## Searching crystals that contain magnesium for a wanted density

We search 11 crystals that contain magnesium for a density of 4.67 g/cm³, within 0.10 g/cm³. Each candidate needs its own calculation. These use MACE-MPA-0 in MACE.

Each candidate comes with a known mean atomic mass. Here are the values.

```
candidate	mean atomic mass (u)
MgZn2CdO4 (I4/mmm)	41.4
Mg3CdO4 (Pm)	31.2
Mg5ZnSe6 (C2/m)	55.1
MgGeN2 (Pna2_1)	31.2
Mg2HfSnO6 (R3)	44.2
Mg3CoF8 (Cmmm)	23.7
MgHgGe2As4 (I-4)	83.7
MgZrO3 (R-3)	32.7
MgSnO3 (cubic perovskite)	38.2
Mg2ZnTe2S (P3m1)	66.9
Mg2GeO4 (spinel)	26.5
```

Earlier data on crystals that contain magnesium help here. In these, the density is mostly higher where the mean atomic mass is higher. This tells us which candidate to try. First comes MgSnO3. The calculated density is 4.87 g/cm³. This is too high. So we pick a crystal with a lower mean atomic mass: Mg3CdO4, with 31.2 u. It gives 3.91 g/cm³. The last two results give a linear estimate. The target should lie at a mean atomic mass of about 36.7 u. Among those left, MgZrO3 is closest at 32.7 u. It yields 4.50 g/cm³. Look at the range of mean atomic mass that the search points to. It runs from 32.7 u to 38.2 u. This range follows from the results so far and from the rule that guided the search. None of the remaining candidates lies in it. Of all crystals tried in the three runs, MgZrO3 came nearest, at 4.50 g/cm³. So the search ends without finding the wanted crystal.